Looking for a target density of states near the Fermi level among crystals that contain platinum

Which of these 9 crystals that contain platinum has a density of states near the Fermi level of 0.351 states/eV per atom, within 0.050 states/eV per atom? We'll check them one by one, using r2SCAN-L in VASP 6.6.1.

First, the mean nearest-neighbour distance of each candidate. These come from earlier calculations.

| candidate | structure | mean nearest-neighbour distance (Å) |
|---|---|---|
| Cu3Pt | I4/mmm | 2.6140 |
| Ni2Pt2SiGe | P4mm | 2.3571 |
| PtRu | CsCl type | 2.6953 |
| NiPtSi2 | Pmc2_1 | 2.3273 |
| Pt3Rh | Cu3Au type | 2.7851 |
| CuPt3 | Cmmm | 2.7447 |
| Nb3Pt | Pm-3n | 2.6692 |
| MnCoPtGe | F-43m | 2.6260 |
| NbPt | R-3m | 2.8585 |

In crystals that contain platinum, earlier results link the two. A larger mean nearest-neighbour distance mostly means a higher density of states near the Fermi level. We let that steer the choice.

For CuPt3, the density of states near the Fermi level is 0.878 states/eV per atom. That's our starting point. The value is too high, so we move to a smaller mean nearest-neighbour distance. We take Cu3Pt (2.6140 Å) and get 0.335 states/eV per atom. This crystal fits. The search ends here.